At what pressure does the density of LiFeF4 (I4_1/amd) come to 3.44 g/cm³? A result within 0.02 g/cm³ is accepted, and each run is made with SevenNet-0 in SevenNet 0.13.0. Only a limited set of settings is available for the calculations, namely 0, 2.5, 5 and 7.5 GPa.

The first run, at 0 GPa, gives 3.33 g/cm³.

It is known that pressure raises the density. With the current value too low, the setting is therefore moved to 5 GPa, and 3.55 g/cm³ is obtained.

From a linear estimate based on the last two results, the target should be reached near 2.5 GPa. The run is therefore made at 2.5 GPa, the closest setting available, and 3.45 g/cm³ is obtained.

The target of 3.44 g/cm³ is thus met within the tolerance, and the search is complete after three runs.